This search covers 10 crystals of four elements. The aim is a density of 4.3 g/cm³, with a tolerance of 0.1 g/cm³, and the density is computed with PBEsol in VASP 6.6.1 for one candidate at a time. The following table lists the mean atomic mass of each candidate, known before the search.

```
candidate,structure,mean atomic mass (u)
FeNiC2O6,R-3,23
LaY2Sc3O9,Cm,40
BaSr3Cu4O8,Cm,49
AlFeAs2O6,C2/m,33
W2MoS6O3,Cmmm,59
Cd4TeSeS2,Cmmm,90
Ga3In4AsN6,R3m,59
ZnCd2SnO4,P3m1,59
Ga2Cd3SnO8,Cm,52
ScAl2In2N5,I-4m2,40
```

A useful guide comes from earlier results for crystals of four elements: where the mean atomic mass is higher, the density is mostly higher as well. The first candidate is Ga3In4AsN6, and its density comes out as 6.5 g/cm³. The result is above the target, which points to a crystal with a lower mean atomic mass. Next is FeNiC2O6 (23 u), giving 4.3 g/cm³. This is within the tolerance, so this crystal is the one sought.